This entry searches for the biaxial strain in the (0001) plane at which YAlO3 (P3m1) has a band gap of 3.028 eV, within 0.010 eV. All runs use TPSS in Quantum ESPRESSO 7.5. Relaxation of the structures was done earlier, with PBEsol. Runs are available only at -1, 0, +1 and +2 %.

Starting at 0 % gives 3.168 eV.

This is above the target. To find the direction, a second run is made at +1 %. It gives 3.099 eV.

The last two runs, joined by a straight line, point to about +2.0 %. The closest available setting is +2 %, which gives 3.028 eV.

This meets the target of 3.028 eV. No further runs.